We want to know the strain along [0001] under uniaxial stress at which Mn2TeS (R-3m) has a Fermi velocity of 2.04 ×10⁵ m/s, to within 0.02 ×10⁵ m/s. The runs below were done with PBEsol in VASP. Results can be looked up for the settings -2.4, -1.2, 0, +1.2 and +2.4 %, but not for any intermediate setting.

The first run, at 0 %, gives 2.25 ×10⁵ m/s. Too high. Since one point says nothing about the direction, we make a second run at +1.2 %, which gives 2.13 ×10⁵ m/s. A straight line through the two latest points meets the target at roughly +2.1 %, so the next run is at the nearest available setting, +2.4 %. It yields 2.04 ×10⁵ m/s. That is close enough to the target of 2.04 ×10⁵ m/s, and the search ends after three runs.